### Searching crystals of two elements for a wanted shear modulus

I want to find which of 14 crystals of two elements has a shear modulus of 32.4 GPa, within 3.0 GPa. I calculate the shear modulus for one candidate at a time with SevenNet-l3i5 in SevenNet 0.13.0. Here is the mean nearest-neighbour distance of each candidate, as known from earlier work:

```
candidate	mean nearest-neighbour distance (Å)
Ni3Si (Cu3Au type)	2.47
WAs2 (I4/mcm)	2.55
CoNi3 (I4/mmm)	2.48
SrTl (CsCl type)	3.56
Bi3Sb5 (R3m)	2.98
CaAl2 (cubic Laves)	3.00
La2O3 (P-3m1)	2.44
PtSe (rock salt)	2.65
SiSn3 (P-4m2)	2.69
TiO2 (C2/m)	1.87
ZnO (rock salt)	2.17
TaW6 (Fmmm)	2.75
AlRh (CsCl type)	2.60
Ni3Sb (Cu3Au type)	2.63
```

Previous results for crystals of two elements link a larger mean nearest-neighbour distance with a lower shear modulus in most cases, and I choose the next candidate with that in mind. I started with AlRh and got 48.4 GPa. That is too high, so next is a crystal with a larger mean nearest-neighbour distance: SiSn3, at 2.69 Å. It gives 15.4 GPa. Too low. I moved to Ni3Sb, whose mean nearest-neighbour distance is smaller (2.63 Å), and got 56.5 GPa. The result is above the target, so I picked PtSe, with a larger mean nearest-neighbour distance of 2.65 Å. Result: 32.7 GPa. This is within tolerance, so the search ends here after four runs.